**Finding a target bulk modulus among crystals of space group Pmmm that contain sulfur**

The question was which of 8 crystals of space group Pmmm that contain sulfur had a bulk modulus of 61 GPa, within 1 GPa. It was answered by PET-OMat-S calculations in UPET, one candidate after another. Before the search, the volume per atom of each candidate was already known from earlier calculations:

| candidate | volume per atom (Å³) |
|---|---|
| Pb4TeSe2S | 30.62 |
| NiS3 | 14.51 |
| MgSnS2 | 21.61 |
| Sn2Pb2TeSe2S | 29.59 |
| CdSnS2 | 22.93 |
| SnPb3TeSe2S | 30.03 |
| Hg2Sn2TeS3 | 25.31 |
| Sn2Pb2TeS3 | 28.23 |

Earlier results for crystals of space group Pmmm that contain sulfur showed that those with a larger volume per atom mostly had a lower bulk modulus. This guided the choice of candidates.

The first candidate was Pb4TeSe2S, with a bulk modulus of 44 GPa. Being too low, this pointed to a crystal with a smaller volume per atom. The choice was Sn2Pb2TeS3, with 28.23 Å³, and it gave 46 GPa. The result was below the target, and the next candidate was chosen with a smaller volume per atom. This was Hg2Sn2TeS3 (25.31 Å³), which gave 51 GPa. The value fell short of the target, so the search moved to a smaller volume per atom, taking MgSnS2 (21.61 Å³). It gave 61 GPa. This was the crystal that had been looked for, and the search ended after four runs.